Finding the pressure that gives Lu2Ge2O5 (P-3m1) a chosen change in volume per atom

Calculations with PBEsol in the unnamed code determine the pressure that brings the change in volume per atom of Lu2Ge2O5 (P-3m1) to -10.2 % within 0.3 %. Of all settings, only 1.5, 3, 4.5 and 6 GPa can be used for runs.

At 3 GPa: -8.4 %. Too high, direction unknown from one run. Second run at 4.5 GPa gives -10.0 %. That matches -10.2 % within tolerance, and the search stops here, after two runs.